Selection of a crystal with a given bulk modulus from crystals that contain gallium

Objective: identify which of 14 crystals that contain gallium has a bulk modulus of 61.1 GPa, within 0.9 GPa. The bulk modulus is calculated for one candidate at a time with GFN1-xTB in tblite.

Earlier calculations give the following values of volume per atom for the candidates.

| candidate | volume per atom (Å³) |
|---|---|
| AlGa3In2As3P3 (Cm) | 23.53 |
| Ga2InBAs4 (P3m1) | 21.56 |
| Ga3InAs4 (P-43m) | 24.30 |
| AlGa3SbP3 (P3m1) | 23.36 |
| Al4GaAs4P (I-4) | 21.96 |
| Ga4SbAs2P (P3m1) | 24.81 |
| Ga3AlAs4 (P-4m2) | 23.42 |
| AlGa4SbAs4 (R3m) | 24.54 |
| Al2Ga3InAs6 (C222) | 23.29 |
| Al5GaAsP5 (Pmm2) | 21.57 |
| AlGa2In2P5 (I-4m2) | 23.54 |
| ScGa4InN6 (Cm) | 12.60 |
| AlGa3TlAs5 (R3m) | 25.41 |
| GaAlAs2 (Pmn2_1) | 22.79 |

Among crystals that contain gallium, a larger volume per atom has mostly gone with a lower bulk modulus in earlier results. The next candidate is chosen on this basis.

Candidate 1: Al2Ga3InAs6. Calculated bulk modulus: 50.7 GPa. Since the value falls short of the target, the search moves to a smaller volume per atom. Ga2InBAs4, at 21.56 Å³, gives 73.0 GPa. The two most recent results, on a straight line, reach the target at a volume per atom of approximately 22.48 Å³. Calculated next: GaAlAs2 (22.79 Å³), with 61.4 GPa. This is the crystal that was looked for. No further candidates are examined.